The aim was to find which of 12 films that contain tellurium had an electron affinity of 3.70 eV, within 0.04 eV. The electron affinity was calculated with LAK in VASP 6.6.1 for one candidate at a time. Structural relaxation had been carried out separately, with PBE, prior to these calculations.

For each candidate, the band gap obtained in earlier calculations is listed in the table that follows.

```
candidate	crystal structure	film	band gap (eV)
MgCdTe2(11-20)	R3m	4.6 Å	2.757
Cd3TeSeS(100)	Imm2	8.9 Å	1.585
Ge3TeSeS(010)	Cm	4.0 Å	1.275
SnPbTeSe(11-20)	R3m	4.5 Å	1.345
CdTe(110)	zinc blende	9.3 Å	1.843
Pb3TeSe2(100)	Immm	8.9 Å	1.074
CdHgTeS(11-20)	–	8 Å, Te at the surface	1.049
MgCd4TeS4(100)	I-4m2	8.6 Å	1.550
MgTe2(111)	Pa-3	12.3 Å	1.002
HfSiTe4(110)	Cmc2_1	11.4 Å	0.672
Zn3Cd2TeSe4(100)	Imm2	4.2 Å	2.363
MgTe(10-10)	–	12 Å, Te at the surface	3.124
```

The choice of candidates was guided by earlier results for films that contain tellurium, in which the electron affinity was mostly smaller where the band gap was larger.

The search began with MgTe(10-10), which gave an electron affinity of 2.96 eV. The value lay below the target, so the search moved to a smaller band gap. For CdTe(110), with 1.843 eV, the calculation gave 3.69 eV. The crystal was therefore the one sought, and the search concluded.